## A search over pressure for a chosen lattice parameter a of InSi (I-4m2)

Calculations with PET-OMat-S in UPET 0.3.1 were used to determine at which pressure the lattice parameter a of InSi (I-4m2) came to 5.363 Å, within 0.002 Å. The calculations were restricted to the settings 0, 0.5, 1, 1.5 and 2 GPa, and no other values were accessible.

Starting at 0.5 GPa, the first result was 5.367 Å. Because pressure usually shortens the lattice parameters, and the value obtained so far was too high, the appropriate next setting was 1.5 GPa. It gave 5.347 Å. With the target between the results at 0.5 GPa and 1.5 GPa, the next run was placed at 1 GPa and gave 5.358 Å. The target of 5.363 Å lay between the results for 0.5 GPa and 1 GPa, which were neighbouring settings, but neither result was within the tolerance. The closer of the two was 0.5 GPa, with 5.367 Å. A straight line between the two results reached the target at about 0.72 GPa.